**Finding a chosen Young's modulus in one of the crystals of three elements**

Candidates: 13 crystals of three elements. Wanted: a Young's modulus of 69.8 GPa, tolerance 8.0 GPa. The Young's modulus is computed candidate by candidate with SevenNet-0 in SevenNet 0.13.0.

Table of mean nearest-neighbour distances, one per candidate, from earlier calculations:

| candidate | structure | mean nearest-neighbour distance (Å) |
|---|---|---|
| Sc5AlN6 | C2/m | 2.173 |
| NiCu2Sn | Pmmn | 2.605 |
| Sr2GeTe3 | P-3m1 | 3.215 |
| Co4RuMo3 | C2 | 2.399 |
| FeCoB2 | Amm2 | 1.961 |
| Ta3V2N5 | P-6m2 | 2.169 |
| CoNi2Pt | P2/m | 2.559 |
| Cd2SeS | R-3m | 2.800 |
| Zn3Ni4Si3 | Pm | 2.356 |
| ZrWSi2 | Pmc2_1 | 2.581 |
| TaRuO4 | Pmmm | 2.000 |
| Ba2TeO5 | C2/c | 2.128 |
| TiNbCo4 | Pmma | 2.488 |

Among crystals of three elements, a larger mean nearest-neighbour distance mostly goes with a lower Young's modulus. This is known from earlier results. The search uses it to pick candidates.

1. First: TaRuO4. Result: 172.8 GPa.
2. Too high. So the next pick has a larger mean nearest-neighbour distance. TiNbCo4, with 2.488 Å, gives 147.6 GPa.
3. The value is too high, so the search moves to a larger mean nearest-neighbour distance. NiCu2Sn has 2.605 Å, and its result is 67.2 GPa.

This is the crystal the search was for. The search ends.